**Data on NbAs (I4_1md): lattice parameter c versus pressure**

Calculations with PBE in CP2K 2026.2 were used to determine at which pressure the lattice parameter c of NbAs (I4_1md) comes to 11.481 Å, within 0.010 Å. Runs are available at 0, 2.5, 5 and 10 GPa and at no other settings, which means the setting in question can only be one of these.

The initial run is made at 0 GPa and gives 11.781 Å.
It is known that pressure usually shortens the lattice parameters. With the current value too high, this pointed the search toward 2.5 GPa, and the run there gave 11.696 Å.
From a straight line through the last two runs, the target should be reached at about 8.8 GPa. The next run is therefore made at 10 GPa, the nearest setting available, and gives 11.485 Å.
Since the value is within the tolerance, the search ends at this run, having used three runs in total.